# Finding a crystal with a wanted mean nearest-neighbour distance among crystals of the NiAs type

The aim is to find, among 11 crystals of the NiAs type, a crystal whose mean nearest-neighbour distance is 2.01 Å within 0.03 Å. Each candidate is calculated in turn with LDA in SIESTA 5.4.2.

The table gives the mean atomic mass, already known, for every candidate.

```
candidate  mean atomic mass (u)
SbS                        76.9
CuS                        47.8
PdSe                       92.7
PdTe                      117.0
PdS                        69.2
InN                        64.4
HgS                       116.3
BS                         21.4
PdSb                      114.1
InBi                      161.9
SiC                        20.0
```

The choice rests on earlier results for crystals of the NiAs type, in which a higher mean atomic mass mostly comes with a larger mean nearest-neighbour distance.

1. Calculated first, PdTe gives a mean nearest-neighbour distance of 2.78 Å.
2. That lies above the target. Choosing a lower mean atomic mass leads to BS, at 21.4 u, which gives 2.19 Å.
3. Since the value is too high, SiC follows, with its lower mean atomic mass of 20.0 u. The result is 2.02 Å.

This crystal meets the target within the tolerance, which ends the search.